**Band gap of CaTi2O5 (Pmmn) as a function of pressure**

Runs in VASP 6.6.1 with PBE+rVV10L are used to find the pressure at which the band gap of CaTi2O5 (Pmmn) comes to 2.237 eV, to within 0.100 eV. The structures used here were relaxed in advance at the PBE level. Calculations are limited to 0, 5, 10 and 15 GPa.

A first run is made at 0 GPa. It gives 2.986 eV. 5 GPa comes next and gives 2.925 eV. The opening run, made at the end of the range, came out too high, which left only one direction to search. Closer, but not there yet. Going on to 15 GPa gives 1.837 eV. The last two runs, joined by a straight line, point to about 11.3 GPa. The run is made at 10 GPa, the nearest setting, and gives 2.512 eV. No available setting reaches 2.237 eV within the tolerance. The target sits between the neighbouring settings 10 GPa and 15 GPa, and a straight line between their results meets it at about 12.0 GPa. The nearer of the two is 10 GPa, which gives 2.512 eV.